My aim was to find the pressure for which the Sommerfeld coefficient of CoNi2RuSi8 (R-3m) comes to 0.633 mJ/(K²·mol of atoms) with an accuracy of 0.004 mJ/(K²·mol of atoms). I did this with PBEsol+DMFT in w2dynamics 1.1.5 on the bands of Quantum ESPRESSO 7.5. The crystal structures used here had already been relaxed with r2SCAN. DMFT describes the paramagnet at 600 K. The settings available to me were 0, 3, 6, 9 and 12 GPa, and no others.

I began with a run at 9 GPa, which gave 0.558 mJ/(K²·mol of atoms). The first result was too low. To see which direction would bring it up, I also calculated at 12 GPa and got 0.546 mJ/(K²·mol of atoms). The change was in the wrong direction, so I switched to 6 GPa on the opposite side and got 0.577 mJ/(K²·mol of atoms).

To go further in the same direction, I ran 3 GPa next and obtained 0.603 mJ/(K²·mol of atoms). A straight line through the last two runs reaches the target at about −0.5 GPa. The nearest setting I could use was 0 GPa, and it gave 0.631 mJ/(K²·mol of atoms). Because this result is within the tolerance of the target, I did not need any further runs.